Among 8 crystals of space group Amm2, we look for a density of 4.855 g/cm³ within 0.100 g/cm³, calculating one candidate after another with PBE+D3 in CP2K 2026.2.

The known mean atomic mass of all candidates is listed in the following table.

```
candidate	mean atomic mass (u)
AlCuTe2	86.43
Ga3InN4	47.50
Zn3CdSeS3	60.46
AlB5P6	22.24
AlB5As6	44.21
Cd4SeS3	78.10
RbInCu2O4	48.92
AlB5N6	13.76
```

The choice is guided by earlier results for crystals of space group Amm2: where the mean atomic mass is higher, the density is mostly higher as well. We begin with AlB5N6, which gives 2.266 g/cm³. This is too low, so the next candidate has a higher mean atomic mass: Zn3CdSeS3, with 60.46 u. It gives 4.611 g/cm³. Too low. The next choice is Cd4SeS3, whose mean atomic mass of 78.10 u is higher, and its result is 4.913 g/cm³. This is within the tolerance, so this crystal is the one sought.